### Search over strain along [001] under uniaxial stress for a target Fermi velocity in TiN (rock salt)

The aim is to find the strain along [001] under uniaxial stress for which TiN (rock salt) has a Fermi velocity of 7.364 ×10⁵ m/s, with a tolerance of 0.010 ×10⁵ m/s. Each run is a calculation with r2SCAN in VASP. The atomic positions and cell shapes were taken from a prior relaxation with PBEsol. Keep in mind that runs exist for -0.8, 0, +0.8 and +1.6 % only.

We start at -0.8 %, which gives 7.492 ×10⁵ m/s. The first run was made at an extreme setting, and the result was above the target. Only one side of the range is left to try. With 0 % the value is 7.454 ×10⁵ m/s. Drawing a straight line through the last two results, we expect the target at about +1.89 %. The run at +1.6 %, the nearest setting we can use, gives 7.332 ×10⁵ m/s. The target is now bracketed by 0 % and +1.6 %. We continue at +0.8 %, between these two, which gives 7.393 ×10⁵ m/s. For the settings available, 7.364 ×10⁵ m/s cannot be hit. It lies between the results of the neighbouring settings +0.8 % and +1.6 %, and neither is within the tolerance. The nearest result is 7.393 ×10⁵ m/s, from +0.8 %. Drawing a straight line between the two gives about +1.18 % for the target.

The following table gathers the runs discussed above and keeps the order in which they were made.

| strain (%) | mean Fermi velocity (×10⁵ m/s) |
|---|---|
| -0.8 | 7.492 |
| 0 | 7.454 |
| 1.6 | 7.332 |
| 0.8 | 7.393 |